Finding the thickness of a film with (001) faces that gives TiCoSi (Pnma) its wanted mean nearest-neighbour distance

Which thickness of a film with (001) faces gives TiCoSi (Pnma) a mean nearest-neighbour distance of 2.365 Å, within 0.001 Å, is the question here, and calculations with PBE in GPAW settle it. Only the settings 3.4, 6.9, 10.3 and 13.8 Å enter the calculations, so the answer must come from among them.

At 13.8 Å, the first calculation yields 2.375 Å. With the first run at the edge of the range and its value too high, every remaining candidate lies on one side. The search turns to 6.9 Å and obtains 2.366 Å. This meets the target of 2.365 Å within the tolerance, so no further runs are needed.